Using FLEUR and PBE, we search for the pressure at which Sr2TiSnO6 (P4/mmm) reaches a band gap of 3.051 eV within 0.008 eV. These values were computed on structures relaxed beforehand with r2SCAN. Calculations are available only at the following settings: 0, 2, 4 and 8 GPa.

The first run, at 2 GPa, gives 2.941 eV. This is too low. With one point we cannot tell which way to go, so a second run is made at 0 GPa. It gives 2.900 eV. Next, a straight line through the two latest points suggests about 7.4 GPa. The nearest available choice, 8 GPa, yields 3.055 eV. We have reached the target of 3.051 eV within the tolerance, so we stop.